Data for crystals of two elements: locating a given volume per atom

Among 13 crystals of two elements, one with a volume per atom of 18.2 Å³ is wanted, to within 0.6 Å³. The volume per atom is obtained for each candidate in turn with SCAN, using VASP. For every candidate, the mean atomic mass is known in advance:

| candidate | mean atomic mass (u) |
|---|---|
| RuSi (rock salt) | 65 |
| SnS (P4_2/mmc) | 75 |
| LaS (rock salt) | 85 |
| MgAg (CsCl type) | 66 |
| Si5C (P3m1) | 25 |
| Si9Ge (Cm) | 33 |
| Si3Ge (P-4m2) | 39 |
| GaN (NiAs type) | 42 |
| SnO2 (P4_2/nmc) | 50 |
| SiO2 (P6_322) | 20 |
| CsK (CsCl type) | 86 |
| In2O3 (Pbcn) | 56 |
| YAs (rock salt) | 82 |

For crystals of two elements, previous results indicate that the mean atomic mass and the volume per atom tend to rise together, a higher mean atomic mass mostly accompanying a larger volume per atom. The next candidate is chosen with this in mind. For SnO2, the first candidate, the volume per atom comes out at 11.2 Å³. Since the result falls short of the target, RuSi is chosen next for its higher mean atomic mass of 65 u. Its value is 14.0 Å³. A linear estimate from the last two results places the target at a mean atomic mass of about 87 u. The nearest remaining candidate is CsK, at 86 u, which yields 96.7 Å³. A straight line through the last two results puts the target at a mean atomic mass of about 66 u. Of the candidates left, MgAg comes closest (66 u), and it gives 17.5 Å³. On a straight line through the two latest results, the target corresponds to a mean atomic mass of about 66 u. Among the remaining candidates SnS is nearest, with 75 u. Its value is 26.3 Å³. The search was closed after five runs without a match. On the results so far and the rule guiding the search, the crystal sought should have a mean atomic mass between 66 u and 75 u, yet none of the untried candidates falls within that interval. The closest value found was that of MgAg, at 17.5 Å³.